Which of the 17 crystals with the Heusler structure reaches an elastic constant C44 of 56.71 GPa, within 3.00 GPa, follows from calculations with PET-MAD-S 1.6 in UPET 0.3.1, run for one candidate at a time.

Earlier calculations provide the volume per atom of every candidate. The table shows these values.

| candidate | volume per atom (Å³) |
|---|---|
| TiAlRu2 | 13.867 |
| TiNbMo2 | 16.500 |
| Ca2AuP | 22.535 |
| LaAlHg2 | 24.036 |
| LaCdHg2 | 24.763 |
| CuPt2Pb | 16.533 |
| Mg2AgSb | 20.997 |
| LiAlAg2 | 15.566 |
| CuHgPt2 | 15.788 |
| ScAg2Au | 18.052 |
| Cu2AgSn | 15.663 |
| LiIn2Ru | 16.899 |
| TaNb2W | 17.510 |
| PtWGe2 | 15.041 |
| LiAg2Sn | 18.087 |
| Al2CoRu | 12.333 |
| Li2AlAg | 15.317 |

The search relies on a trend from earlier results for crystals with the Heusler structure: where the volume per atom is larger, the elastic constant C44 is mostly lower.

Starting with CuHgPt2, the search obtains 50.47 GPa.

The result falls short of the target. The search moves to a smaller volume per atom and takes Li2AlAg (15.317 Å³), which gives 48.05 GPa.

Against the rule of thumb, Li2AlAg lands further from the target. The volume per atom is not all that counts. Since the value lies below the target, the search picks TiAlRu2, whose volume per atom of 13.867 Å³ is smaller. It gives 93.65 GPa.

The last two results, joined by a straight line, point to a volume per atom of about 15.042 Å³. PtWGe2 (15.041 Å³) lies nearest and gives 54.23 GPa.

The crystal therefore fits the target, which ends the search.